Locating a crystal with a set formation energy among crystals that contain rubidium

Which of 15 crystals that contain rubidium has a formation energy of -2.1752 eV/atom, within 0.1000 eV/atom? The formation energy is calculated with PBEsol in VASP, one candidate at a time. For all candidates the mean atomic mass is known and listed below.

| candidate | structure | mean atomic mass (u) |
|---|---|---|
| Rb2CdCl4 | I4/mmm | 60.74 |
| CsRbNiF6 | F-43m | 43.45 |
| RbKPtCl6 | F-43m | 59.15 |
| Cs5Rb6NaO12 | Pmm2 | 58.01 |
| CsRb3Pb4Br12 | Im-3m | 108.85 |
| Rb5Br2Cl3 | Immm | 69.35 |
| Rb2LiTe3 | Cmcm | 93.45 |
| RbCoF3 | cubic perovskite | 40.28 |
| Rb2Ag8Te3Se3 | Pmm2 | 103.35 |
| RbAlF4 | P4/mbm | 31.41 |
| RbTlTe | Pnma | 139.15 |
| RbScHf2O6 | P4/mmm | 58.34 |
| RbAgF3 | I4/mcm | 50.07 |
| Cs3RbI3Cl | R-3m | 112.54 |
| RbKWCl6 | F-43m | 57.90 |

The choice is guided by earlier results for crystals that contain rubidium: a higher mean atomic mass usually comes with a higher formation energy. RbTlTe is calculated first and gives -0.6133 eV/atom. The value lies above the target, so Rb2LiTe3 is chosen for its lower mean atomic mass, 93.45 u. It yields -0.7227 eV/atom. This is too high, so the next candidate has a lower mean atomic mass: RbCoF3, with 40.28 u. It gives -2.1415 eV/atom. That is close enough to the target, and this crystal is the one looked for.